A minimum optical phonon frequency of 36 cm⁻¹, within 1 cm⁻¹, is sought among 16 crystals that contain sulfur. Candidates are calculated one after another with PBE in GPAW 26.7.0.

The table below gives the known mean atomic mass of every candidate.

```
candidate          mean atomic mass (u)
ZnCuSeS (P3m1)                    59.99
RbCd2AsS (I-4m2)                  83.45
In2SeS (Pmn2_1)                   85.17
In2SeS2 (C2)                      74.55
TiMoCS (P-6m2)                    46.97
ZnSnSeS (P3m1)                    73.78
CdZnS2 (Pmc2_1)                   60.48
TeS2 (P4_32_12)                   63.91
Zn2SeS (Pmn2_1)                   60.45
Cs2Rb2Se3S3 (Cm)                  76.98
Ge2TeS (Pm)                       76.23
TiTl2As2S6 (P-3)                  72.62
LiInS2 (P3m1)                     46.47
MgPb2Se2S (P-3m1)                104.78
ZnPbSeS (Pmm2)                    95.90
BaSeS (Cc)                        82.79
```

In crystals that contain sulfur, the mean atomic mass and the minimum optical phonon frequency mostly move in opposite directions, as earlier results show. Those with a higher mean atomic mass thus tend to have a lower minimum optical phonon frequency. This guided the search.

The search begins with ZnCuSeS, which gives 62 cm⁻¹.

This is too high. A crystal with a higher mean atomic mass is next. This is In2SeS, with a mean atomic mass of 85.17 u. It gives 36 cm⁻¹.

This crystal is therefore the one sought.